Crystals that contain hafnium: looking for a chosen maximum zone-centre phonon frequency without LO shift

I look for a maximum zone-centre phonon frequency without LO shift of 508 cm⁻¹, within 20 cm⁻¹, among 15 crystals that contain hafnium. The calculations are done with PBEsol in VASP, one crystal at a time.

The following table gives the mean atomic mass of the candidates, which is known beforehand.

```
candidate   structure  mean atomic mass (u)
SrCaHf2O6      P4/mmm                  58.1
SrHfO3           Pnma                  62.8
ZrHfSe2S2          C2                  82.0
Hf2GeO6         P-3m1                  58.4
Hf2GeSnO8        Immm                  56.4
BaHfSb2O8       P-3m1                  57.3
RbCaHfNbO6      F-43m                  49.3
Hf2Al3Rh         R-3m                  90.1
HfP2           P6/mmm                  80.1
HfTiSn2O6        Amm2                  56.0
SrHfTiSnO6       Pmm2                  52.9
ZrHf2TiO8        C222                  52.0
ZrHfO4           Pmmn                  55.6
SrHfO3         P4/mbm                  62.8
HfNi2Si2       I4/mmm                  70.4
```

Within crystals that contain hafnium, earlier results point to a trend: the mean atomic mass and the maximum zone-centre phonon frequency without LO shift mostly move in opposite directions. I choose the next candidate with this in mind.

1. To begin, I calculate ZrHfO4 and obtain a maximum zone-centre phonon frequency without LO shift of 663 cm⁻¹.
2. Since the value lies above the target, I choose a crystal with a higher mean atomic mass. This is SrHfO3 (Pnma) (62.8 u), which gives 811 cm⁻¹.
3. Contrary to what the rule of thumb suggests, SrHfO3 (Pnma) is further from the target than before. The mean atomic mass alone does not settle the matter, so I go on. Since the value lies above the target, I choose a crystal with a higher mean atomic mass. This is ZrHfSe2S2 (82.0 u), which gives 376 cm⁻¹.
4. From a linear estimate based on the last two results, the target should lie near a mean atomic mass of 76.2 u. The closest remaining candidate is HfP2 (80.1 u). It gives 297 cm⁻¹.
5. This goes against the rule of thumb: HfP2 takes me further from the target. So the mean atomic mass is not the whole story, and I keep going. Since the value lies below the target, I choose a crystal with a lower mean atomic mass. This is HfNi2Si2 (70.4 u), which gives 520 cm⁻¹.

That is within the tolerance, so this is the crystal I was looking for.